## Finding the pressure that gives Lu3YNi4Sb4 (P-43m) the wanted lattice parameter a

For Lu3YNi4Sb4 (P-43m), we search for the pressure that gives a lattice parameter a of 6.19 Å, within 0.01 Å. Each run uses MACE-MPA-0 in MACE. Only 0, 3, 6, 9 and 12 GPa are available as settings for the runs.

We start at 3 GPa and get 6.23 Å. With the value too high, we turn to 9 GPa, because pressure usually shortens the lattice parameters. This run gives 6.14 Å.

A straight line through the last two runs reaches the target at about 5.7 GPa. The nearest available setting is 6 GPa, which gives 6.18 Å. That is close enough to the target of 6.19 Å, and the search ends.